The formation energy should be -2.925 eV/atom, within 0.100 eV/atom. Candidates: 16 crystals that contain aluminium, calculated in turn with r2SCAN+rVV10 in the unnamed plane-wave code.

The candidates and their volumes per atom, as found in earlier calculations, are as follows.

```json
[
  {"candidate": "Al4GaP5 (Imm2)", "volume per atom (Å³)": 20.4},
  {"candidate": "Al3Co4Si (R3)", "volume per atom (Å³)": 11.4},
  {"candidate": "ScAl2BiO6 (R3)", "volume per atom (Å³)": 10.3},
  {"candidate": "Al4Ni3Ag (P4/mmm)", "volume per atom (Å³)": 12.7},
  {"candidate": "Al3NiCuIr (Cmcm)", "volume per atom (Å³)": 13.0},
  {"candidate": "ScAlIn2O6 (P-6m2)", "volume per atom (Å³)": 11.8},
  {"candidate": "AlGa4Co5 (P4/mmm)", "volume per atom (Å³)": 11.4},
  {"candidate": "Ta2Al3Ir (P6_3/mmc)", "volume per atom (Å³)": 15.2},
  {"candidate": "AlGa3In2N6 (P3m1)", "volume per atom (Å³)": 12.5},
  {"candidate": "CaHfAl2O6 (P4/mmm)", "volume per atom (Å³)": 9.6},
  {"candidate": "Al2Ga3InN6 (P31m)", "volume per atom (Å³)": 11.6},
  {"candidate": "ScAlGa2O6 (P1)", "volume per atom (Å³)": 10.7},
  {"candidate": "MgAl2Se4 (R-3m)", "volume per atom (Å³)": 24.0},
  {"candidate": "AlNi2AgTe4 (I-42m)", "volume per atom (Å³)": 26.1},
  {"candidate": "Al3Ni2 (P-3m1)", "volume per atom (Å³)": 13.4},
  {"candidate": "Sc3AlInN5 (R3m)", "volume per atom (Å³)": 10.9}
]
```

The choice of candidates follows a trend seen earlier for crystals that contain aluminium. Those with a larger volume per atom mostly have a higher formation energy.

1. First candidate: CaHfAl2O6, formation energy -3.264 eV/atom.
2. Below target. Next is Al3Co4Si, with a larger volume per atom of 11.4 Å³: -0.396 eV/atom.
3. A straight line through the last two results puts the target at a volume per atom of about 9.8 Å³. Nearest remaining: ScAl2BiO6 (10.3 Å³), which gives -2.927 eV/atom.

This crystal is the one that was looked for, and the search ends.